Finding the pressure at which Mg2Si (antifluorite) reaches a target maximum zone-centre phonon frequency without LO shift

At which pressure does the maximum zone-centre phonon frequency without LO shift of Mg2Si (antifluorite) reach 290.2 cm⁻¹, within 1.0 cm⁻¹? We answer this with PBEsol calculations in VASP 6.6.1. Only a fixed set of settings can be used. These are 0, 1, 2 and 3 GPa.

At 0 GPa, the first run gives 281.8 cm⁻¹. The first setting lies at the end of the range. Its value is too low. So the search continues on the one side that is left, with 2 GPa. This gives 298.8 cm⁻¹. We draw a straight line through the last two results. It meets the target near 1.0 GPa. We run at 1 GPa, the closest setting, and get 290.5 cm⁻¹. That is within the tolerance, so the search stops here.